We search 10 crystals that contain hafnium for a Debye temperature of 563.9 K, within 4.0 K. Each candidate needs its own calculation. These use MACE-MPA-0 in MACE 0.3.16. Previous calculations provide the volume per atom for all candidates. They are listed in the following table.

| candidate | volume per atom (Å³) |
|---|---|
| HfTiV2O8 (P1) | 10.98 |
| HfTaO4 (Cmmm) | 12.36 |
| La2HfTiO7 (Imma) | 13.70 |
| Hf2NbCN2 (I4mm) | 11.67 |
| ZrHfTi2N4 (Cmme) | 10.87 |
| Zr2HfN3 (P-3m1) | 12.05 |
| Zr5Hf3N8 (P3m1) | 12.04 |
| ZrHfTi2N4 (P4/mmm) | 10.95 |
| HfSi2GeO8 (P-1) | 9.44 |
| Zr2Hf2CN3 (P-3m1) | 12.26 |

The choice is guided by earlier results for crystals that contain hafnium. In those, the volume per atom and the Debye temperature mostly move in opposite directions. A larger volume per atom therefore points to a lower Debye temperature.

1. First comes Zr2Hf2CN3. The calculated Debye temperature is 535.9 K.
2. The last result is too low. We therefore try Zr5Hf3N8, whose volume per atom of 12.04 Å³ is smaller. This gives 564.5 K.

The result is close enough to the target. This crystal is the answer.